Using r2SCAN as run in the unnamed code, calculations are performed for Nb2O5 (C2/m) at several values of the strain along [001] under uniaxial stress until its maximum zone-centre phonon frequency without LO shift lies within 0.5 cm⁻¹ of 817.2 cm⁻¹. Only the settings -3, -2, -1 and 0 % are available for the runs.

The initial run is made at -2 % and gives 819.5 cm⁻¹.

The value lies above the target. Since one run alone does not indicate the direction to take, a second calculation is done at -1 %, which gives 822.6 cm⁻¹.

By a linear estimate from the two most recent runs, the target lies at about -2.7 %. The calculation at the nearest available setting, -3 %, gives 817.0 cm⁻¹.

The value now agrees with the target of 817.2 cm⁻¹ within the tolerance, and the search is complete after three runs.